Which of 12 crystals that contain lead has a formation energy of -2.4625 eV/atom, within 0.1000 eV/atom? We calculate the formation energy with PBEsol in CP2K 2026.2, one candidate at a time. The following table collects the volume per atom of each candidate from earlier calculations.

```
candidate           volume per atom (Å³)
ScTaPb2O6 (Pmm2)                  13.548
PbSb (P4/mmm)                     32.242
BaPbPBr (Pmm2)                    43.761
PbZrO3 (P4mm)                     14.529
BaHf2PbO6 (Pmm2)                  14.190
SiGe4Sn2Pb (Pm)                   28.455
WMoPb2O8 (I-4)                    15.206
Hg2Pb2TeSe3 (Fmm2)                35.978
La2ZrPbO6 (R-3)                   16.345
SnPb3TeSe3 (Cm)                   30.363
NbGaPb2O6 (P4/mmm)                12.856
SnPb3 (Cu3Au type)                30.828
```

For crystals that contain lead, earlier results suggest that a larger volume per atom usually goes with a higher formation energy. This helps us decide which candidate to try.

1. We start with SnPb3. The calculation gives -0.0172 eV/atom.
2. We are above the target, so we go to ScTaPb2O6, whose volume per atom of 13.548 Å³ is smaller. This gives -2.4773 eV/atom.

We are now close enough to the target of -2.4625 eV/atom, and this crystal is the one we wanted.